Among 14 films that contain gallium, is there one whose electron affinity comes to 3.709 eV, within 0.050 eV? The electron affinity of each candidate is worked out in turn, using PBE+D3 in CP2K. The crystal structures had already been relaxed with PBE before these calculations were made. Here are the candidates alongside their band gap, as found in earlier calculations.

```
candidate,crystal structure,film,band gap (eV)
GaInAsN(11-20),R3m,5.6 Å,0.2
GaIn2Sb3(100),I-4m2,4.6 Å,0.8
Al5Ga5In5Sb6As9(010),–,"10 Å, Sb at the surface",0.3
Al3Ga3Sb3As2P(10-10),P31m,6.3 Å,0.4
GaInBiI(10-10),P6_3mc,13.2 Å,0.3
GaAl3N4(11-20),P3m1,6.3 Å,2.5
GaInAs2(11-20),R3m,6.3 Å,0.4
Ga4SbAsP2(11-20),R3m,10.2 Å,0.7
Ga5SbAs2P2(11-20),R3m,8.1 Å,1.0
Al2Ga2InSb5(100),Imm2,4.5 Å,1.2
AlGa3Bi2As2(010),Cm,10.8 Å,0.4
GaInBi2(11-20),P3m1,9.4 Å,0.5
CaGa2P2(11-20),P6_3/mmc,3.9 Å,0.7
Ga2AsP(11-20),R3m,6.0 Å,0.4
```

Among films that contain gallium, a larger band gap has usually gone together with a smaller electron affinity. That pattern steers the search. First up is GaInBiI(10-10): its electron affinity comes out at 4.542 eV. That is too high, so the next candidate should have a larger band gap: Al2Ga2InSb5(100), with 1.2 eV. It gives 3.729 eV. With that result, the search has found its crystal, after two runs.